To find a crystal with a volume per atom of 44.58 Å³ (tolerance 0.80 Å³) among 9 crystals that contain rubidium, we calculated candidates individually with SevenNet-0 in SevenNet. Already known for all candidates, the mean atomic mass is shown below.

| candidate | structure | mean atomic mass (u) |
|---|---|---|
| Rb2Al2Sb2O7 | P-3m1 | 45 |
| Rb3CeF6 | Fm-3m | 51 |
| RbF | P6_3/mmc | 52 |
| Rb2SnF6 | P-3m1 | 45 |
| RbAlO2 | Pna2_1 | 36 |
| RbCl | rock salt | 60 |
| RbCdCl3 | cubic perovskite | 61 |
| Rb2Se | antifluorite | 83 |
| Rb3PBr6 | Fm-3m | 77 |

The choice of the next candidate was based on earlier results for crystals that contain rubidium, in which a higher mean atomic mass mostly accompanies a larger volume per atom.

We began with RbAlO2, whose volume per atom comes out as 16.16 Å³.

With the value below the target, we turned to Rb3PBr6, whose mean atomic mass is higher at 77 u, giving 39.26 Å³.

Next, Rb2Se was chosen for its higher mean atomic mass of 83 u, since the previous value was too low. It yields 44.78 Å³.

Since its value matches the target of 44.58 Å³ within the tolerance, this crystal is the one that was looked for.